The task is to find the biaxial strain in the (0001) plane that brings the minimum direct gap of SrPtTeO6 (P312) to 2.54 eV, within 0.01 eV. Each run is a vdW-DF3-opt1 calculation in Quantum ESPRESSO. Only the settings -4.5, -3, -1.5 and 0 % are open to us.

First run: at 0 %, the result is 2.31 eV.

The first run used an extreme setting. Its value is too low. Only settings on one side remain. The next run uses -1.5 %. It gives 2.46 eV.

A linear estimate from the last two runs points to about -2.3 %. The closest setting we can use is -3 %. The result there is 2.54 eV.

The target was 2.54 eV. This result lies within the tolerance, so we stop after three runs.